For BP (zinc blende), we search for the shear strain between [110] and [001] that brings the minimum direct gap to 3.511 eV, within 0.040 eV. Each run uses r2SCAN in the unnamed code. Only the settings 0, +1.5, +3 and +4.5 % are available for a run, and the search stays within them.

A first run at 0 % returns 3.602 eV.

The search starts at the end of the available range, but the value there is too high. As a result, every remaining candidate lies on one side, and +3 % comes next. It yields 3.198 eV.

The target lies between the results at 0 % and +3 %, so the next run is at +1.5 %, between them. It gives 3.404 eV.

No available setting meets the target of 3.511 eV. The neighbouring settings 0 % and +1.5 % bracket it, yet both miss the tolerance. Of the two, 0 % comes closest at 3.602 eV, and a linear interpolation places the target near +0.7 %.

The next table sums up the runs in the order in which the text describes them.

| strain (%) | minimum direct gap (eV) |
|---|---|
| 0 | 3.602 |
| 3 | 3.198 |
| 1.5 | 3.404 |